Going through crystals that contain strontium for one with the wanted Young's modulus

Goal: find which of 15 crystals that contain strontium has a Young's modulus of 177.50 GPa, within 8.00 GPa. We calculate the Young's modulus one candidate at a time with MACE-MPA-0 in MACE 0.3.16.

Below is the volume per atom per candidate, as found in earlier calculations.

```
candidate            volume per atom (Å³)
SrCa3Zn2N4 (Amm2)                   17.11
Sr6GaN5 (P6_3/mcm)                  21.27
SrFePdGe2 (I-4m2)                   19.39
Sr2TiSnO6 (Fm-3m)                   13.00
BaSr2Ca3Hg4 (Pm)                    34.81
BaSrScNbO6 (P4/nmm)                 14.21
Sr3Fe2CuO6 (P4/mmm)                 14.22
SrZrTeO2 (P4/mmm)                   21.50
Sr2AgIO6 (Fm-3m)                    14.75
SrGa2O4 (Cc)                        15.14
SrCa2Cu3O6 (Cmmm)                   12.57
K5Sr2As3 (I4/mmm)                   35.85
Sr2ScTaO6 (Amm2)                    13.77
SrTi2GeO6 (P4/mmm)                  12.06
BaSrHf6O12 (R3m)                    13.48
```

The choice is guided by earlier results for crystals that contain strontium, where a larger volume per atom mostly came with a lower Young's modulus.

Run 1 is SrZrTeO2, and the Young's modulus comes out as 95.85 GPa. That falls short. Trying a smaller volume per atom with SrTi2GeO6 (12.06 Å³) gives 217.09 GPa. Going by a linear estimate, the target sits at a volume per atom of about 15.14 Å³. We ran SrGa2O4 (15.14 Å³), the closest left, and got 91.00 GPa. Linear estimate: a volume per atom of about 13.03 Å³. The nearest remaining candidate is Sr2TiSnO6 at 13.00 Å³, which gives 230.71 GPa. Drawing a straight line through the two latest points suggests a volume per atom near 13.82 Å³. So next is Sr2ScTaO6 (13.77 Å³): 175.69 GPa. This is the crystal we were looking for, found after five runs.